The question is which biaxial strain in its plane gives BiAsTeSe2 (single layer) a minimum direct gap of 0.99 eV, with a tolerance of 0.01 eV. Runs with LDA in Quantum ESPRESSO 7.5 settle it. A relaxation with PBE precedes these calculations and fixes the crystal structures. The calculations cover only the settings -2, -1, 0, +1 and +2 %.

The search opens with a run at 0 %. It yields 1.01 eV. Too high a value and only one run leave the direction open. A second calculation at -1 % returns 1.04 eV. Drawing a straight line through the last two results, we expect the target at about +0.7 %. The nearest setting we can use is +1 %, which yields 0.99 eV. With this value inside the tolerance, the search stops. It takes three runs in all.